### Search for the biaxial strain in the (100) plane that gives HfTeSe (C2/m) a target strain normal to the plane

Sought: the biaxial strain in the (100) plane at which the strain normal to the plane of HfTeSe (C2/m) reaches -0.332 %, within 0.070 %. This is answered by calculations with r2SCAN+D3(BJ) in the unnamed plane-wave code. Runs can be performed at the following settings only: -1.5, -0.75, +0.75 and +1.5 %.

The first run is made at -1.5 %. Result: 0.697 %.

So far the result is too high. It is known that a crystal that is stretched in a plane usually gets thinner across it. The next setting was therefore -0.75 %, which gave 0.340 %.

A linear estimate from the last two runs puts the target near +0.66 %. The closest setting available is +0.75 %, which gives -0.350 %.

This result lies within the tolerance, so no further runs are needed. Total: three runs.

For reference, the runs are tabulated below in the order in which they were made.

| strain (%) | normal strain (%) |
|---|---|
| -1.5 | 0.697 |
| -0.75 | 0.340 |
| 0.75 | -0.350 |